At which pressure does the lattice parameter a of Zr3TiO8 (P-4m2) equal 3.488 Å, within 0.002 Å? Calculations with PET-OMAD-S in UPET settle it. Settings are fixed in advance. They are 0, 2.5, 5, 7.5 and 10 GPa, and runs are possible at these only.

The search starts at 0 GPa. The result is 3.531 Å. So far the result is too high. Since pressure usually shortens the lattice parameters, the search moves to 2.5 GPa. That run gives 3.519 Å.

A linear estimate from the last two runs points to about 9.0 GPa. The closest setting that can be used is 10 GPa. The result there is 3.487 Å. The target is met. The search ends here, after three runs.